Adjusting the biaxial strain in the (10-10) plane to reach a set mean nearest-neighbour distance in ZrWN2 (P-6)

The aim was to find the biaxial strain in the (10-10) plane for which ZrWN2 (P-6) has a mean nearest-neighbour distance of 2.089 Å, to a tolerance of 0.001 Å. Calculations were carried out with AM05 in SIESTA. Runs are available at -1.5, -1, -0.5 and 0 % and at no other settings.

At -1.5 %, the initial run gave a value of 2.076 Å. It is known that stretching a crystal usually moves its atoms apart. With the current value too low, the search moved to -1 %, where the result was 2.081 Å. From a linear estimate through the last two runs, the target should be reached at roughly -0.20 %. At 0 %, the closest accessible setting, the value was 2.090 Å. With this value inside the tolerance, the search was concluded.